Searching crystals that contain indium for a chosen formation energy

Using MACE-MPA-0+D3(BJ) in MACE, we calculate the formation energy of 15 crystals that contain indium one at a time until one reaches -0.54 eV/atom, within 0.07 eV/atom. We already know the volume per atom of each candidate from previous calculations. The values are as follows.

| candidate | structure | volume per atom (Å³) |
|---|---|---|
| Al2GaInS6 | R3 | 18.384 |
| AlGaInSb3 | Cm | 30.655 |
| AlGaIn8As10 | Cm | 27.468 |
| In2GeSnO7 | Cm | 13.998 |
| InSb | wurtzite | 34.709 |
| InCuO2 | P6_3/mmc | 14.040 |
| In8SiGeO16 | P-1 | 13.377 |
| GaIn3Se4 | Pm | 28.782 |
| ScInN2 | Pmmn | 11.858 |
| Al3Ga5In2N10 | Pm | 9.734 |
| Ga5InP6 | Cm | 21.215 |
| ScAlInN3 | P2_1/m | 10.726 |
| MgIn4CdO8 | F-43m | 13.565 |
| Y2InN3 | C2/m | 13.808 |
| ScInCu2O4 | P2/m | 13.441 |

Earlier results for crystals that contain indium show that those with a larger volume per atom mostly have a higher formation energy. We use this to guide the choice.

The first candidate is InSb. It gives -0.04 eV/atom. Since the value lies above the target, we move to a smaller volume per atom and take GaIn3Se4, at 28.782 Å³. It yields -0.52 eV/atom. This crystal meets the requirement, and we end the search.